## Matching a specified bulk modulus among crystals of space group Immm

The question is which of 10 crystals of space group Immm has a bulk modulus equal to 111.9 GPa to within 9.0 GPa. Candidates are calculated one after another with r2SCAN, using the unnamed plane-wave code. For each candidate, the volume per atom from earlier calculations is as follows.

| candidate | volume per atom (Å³) |
|---|---|
| Sn3Se2S | 26.4 |
| HfVSn2O8 | 11.7 |
| VPd2 | 14.1 |
| Sc2AlN3 | 10.4 |
| Ir3RuO8 | 10.6 |
| Mg3Te2Se | 24.4 |
| AlIn2Fe3Co6 | 12.5 |
| VPt2 | 14.4 |
| VNi2 | 11.1 |
| Ge3Se2S | 21.3 |

Earlier results for crystals of space group Immm show that those with a larger volume per atom mostly have a lower bulk modulus. This guides the choice of candidates.

Run 1, Ir3RuO8: 296.2 GPa.

To lower the result, Mg3Te2Se is chosen, whose volume per atom is larger (24.4 Å³). Its value is 54.0 GPa.

Joining the last two results by a straight line gives a volume per atom of about 21.1 Å³ for the target. The closest candidate left is Ge3Se2S, at 21.3 Å³, which yields 64.2 GPa.

The value is too low. VPt2, with its smaller volume per atom of 14.4 Å³, is calculated next and yields 269.4 GPa.

The search ends here without a candidate. According to the rule that guided it and the values computed so far, the wanted crystal would have a volume per atom from 14.4 Å³ to 21.3 Å³, and none of the candidates not yet computed lies in that interval. Of the crystals computed, Ge3Se2S came closest, at 64.2 GPa.